Using PBEsol in SIESTA, the effective electron mass is calculated for candidates from 11 crystals that contain lead in turn until one lies within 0.020 mₑ of 0.129 mₑ. The band gap of each candidate is known from earlier calculations and is listed below.

```
candidate                   band gap (eV)
ScTaPb2O6 (Amm2)                    2.581
TlPbBr3 (cubic perovskite)          1.403
Ge3Pb2C5 (C2)                       1.256
Ba2ZrPbO6 (I4/m)                    2.027
ZrSnPb2O6 (P4/mmm)                  2.264
Ba2Zn3PbO6 (C2)                     2.489
ZrGa2PbO6 (R32)                     1.724
PbZrO3 (Amm2)                       2.535
HfSn2Pb3O9 (Cmmm)                   2.155
HgPb2SeS2 (P-3m1)                   0.341
SiGe2PbO8 (P2)                      0.679
```

Earlier results for crystals that contain lead show that those with a larger band gap mostly have a larger effective electron mass. This guides the choice of the next candidate.

1. The first candidate is Ba2ZrPbO6, with an effective electron mass of 0.364 mₑ.
2. Above target. Next is Ge3Pb2C5, chosen for its smaller band gap (1.256 eV), with the result 0.143 mₑ.

The value falls inside the tolerance. This is the crystal the search was for.